Locating a target volume per atom for Ti4Si3Ge (P2/m) by scanning the biaxial strain in the (001) plane

At which biaxial strain in the (001) plane does Ti4Si3Ge (P2/m) attain a volume per atom of 15.65 Å³, within 0.03 Å³? revPBE calculations in SIESTA address this. The accessible settings are limited to -1.2, 0, +1.2 and +2.4 %.

We start at 0 % and obtain 15.42 Å³. At this stage the result is too low. It is known that stretching a crystal usually gives it more volume. The search therefore moves to +1.2 %, which yields 15.63 Å³. The result agrees with the target of 15.65 Å³ within the tolerance, and the search is complete.